The task is to find the strain along [010] under uniaxial stress at which the volume per atom of ReMo3Te4Se4 (Pm) reaches 22.791 Å³, within 0.007 Å³. We answer it with rev-vdW-DF2 calculations in VASP. Calculations are available only at -0.5, 0, +0.5 and +1 %, so the answer has to be chosen from among these settings.

At 0 %, the first run gives a value of 22.745 Å³. The result up to now is too low. It is known that stretching a crystal usually gives it more volume, so the setting should be changed in that sense, and we therefore try +0.5 %, obtaining 22.786 Å³. This meets the target of 22.791 Å³ within the tolerance, which ends the search.